### Matching a wanted formation energy within a set of crystals of 5 elements

The aim is to find, among 12 crystals of 5 elements, a crystal whose formation energy is −0.52 eV/atom to within 0.10 eV/atom. Candidates are calculated one after another using MACE-MPA-0+D3(BJ) in MACE 0.3.16. Values of the mean nearest-neighbour distance, known from earlier calculations, are listed for all candidates below.

| candidate | mean nearest-neighbour distance (Å) |
|---|---|
| KLiTaNbO6 (R3) | 2.013 |
| Ba6Na2BiSbO12 (R-3) | 2.279 |
| Zn2CdHgSeS3 (Pm) | 2.415 |
| LaLu5ScAlO12 (Cm) | 2.034 |
| BaSr2ZrTi2O9 (P-3m1) | 2.148 |
| SrCaTiSnO6 (Pmmm) | 2.126 |
| Sr4ZrHfSn2O12 (I4/m) | 2.178 |
| BaZr2TiPb2O9 (P3m1) | 2.137 |
| Y2AlGaIn2N6 (Pm) | 2.204 |
| Ba2Ca2BiAsS (I4mm) | 2.960 |
| Zr3Hf3SN6O2 (Cm) | 2.165 |
| Ga3In9TeSe9S2 (P31m) | 2.603 |

Earlier results for crystals of 5 elements show that those with a larger mean nearest-neighbour distance mostly also have a higher formation energy. This relation guides the choice of the next candidate.

1. The first candidate is Ba6Na2BiSbO12, with a formation energy of −2.42 eV/atom.
2. The value lies below the target. Moving to a larger mean nearest-neighbour distance, the next choice is Ga3In9TeSe9S2 (mean nearest-neighbour distance: 2.603 Å), with the result −0.51 eV/atom.

This is the crystal that was sought, and the search ends here.